Searching crystals that contain gallium for a chosen band gap

We searched 12 crystals that contain gallium for one with a band gap of 1.48 eV, within 0.08 eV, computing the band gap of each candidate in turn with r2SCAN in VASP 6.6.1. Before the calculations, the structures were relaxed with a different method, PBEsol.

The table gives the known mean atomic mass of every candidate.

| candidate | mean atomic mass (u) |
|---|---|
| GaCu2BTe4 (I-4) | 89.8 |
| GaInP2 (R3m) | 61.6 |
| Al2Ga2Bi3As (Fmm2) | 111.9 |
| Ga4As3 (R-3m) | 72.0 |
| GaIn2BN4 (Pm) | 45.8 |
| Al2GaInSbAs3 (P1) | 73.1 |
| GaAgSe2 (Cm) | 83.9 |
| Sc2AlGaInN5 (Imm2) | 37.1 |
| YAlGa2N4 (R-3m) | 38.9 |
| Ga2InN3 (C222_1) | 49.4 |
| Sc2GaInO6 (P-6m2) | 37.0 |
| Ga6AsP5 (C222) | 54.0 |

Since crystals that contain gallium with a higher mean atomic mass have mostly shown a smaller band gap in earlier results, the candidates are chosen with this in mind.

The first candidate is Sc2AlGaInN5, whose band gap comes out as 1.90 eV. The value is above the target, and the next candidate therefore has a higher mean atomic mass. For Ga2InN3, with 49.4 u, the result is 1.16 eV. The last two results, taken on a straight line, call for a mean atomic mass near 44.1 u, and the best match remaining, GaIn2BN4 with 45.8 u, gives 1.08 eV. The outcome for GaIn2BN4 runs against the rule of thumb, showing that the mean atomic mass does not account for everything. The search continued. Since the result is too low, we chose YAlGa2N4, whose mean atomic mass is lower at 38.9 u, and obtained 1.47 eV. This is within the tolerance, so the crystal sought has been found after four runs.